The question here is at which share of Se replaced by S the volume per atom of PbSe (rock salt) reaches 28.6 Å³, within 0.1 Å³. We answer it with r2SCAN calculations in the unnamed plane-wave code. The available settings are limited to 0, 25, 50, 75 and 100 %.

Starting at 75 %, the result is 27.4 Å³.
That is too low, and a single run doesn't tell us which way to go, so a second run is made at 50 %. It gives 28.2 Å³.
We are heading in the right direction, just not far enough yet. At 25 % the result is 28.8 Å³.
The target of 28.6 Å³ sits between the results for 25 % and 50 %, two neighbouring settings, but neither comes within the tolerance. The search therefore ends with no setting found. The closer result belongs to 25 % at 28.8 Å³, and a straight line between the two gives about 33 % as the point where the target would be met.